Volume per atom of BaNi2As2 (C2/m) as a function of biaxial strain in the (001) plane

At which biaxial strain in the (001) plane does the volume per atom of BaNi2As2 (C2/m) come to 20.27 Å³, within 0.03 Å³? I used CHGNet 0.3.0 calculations in the chgnet package to find out. I can only run the calculation at the following settings: -2, -1, 0, +1 and +2 %.

I started at 0 %, which gives 20.49 Å³. So far the value is too high. Since stretching a crystal usually gives it more volume, I moved to -2 %, which gives 20.07 Å³.

The linear estimate from the last two runs is about -1.0 %. I used -1 %, the nearest setting available, and it gives 20.29 Å³. The result meets the target of 20.27 Å³ within the tolerance, so the search ends after three runs.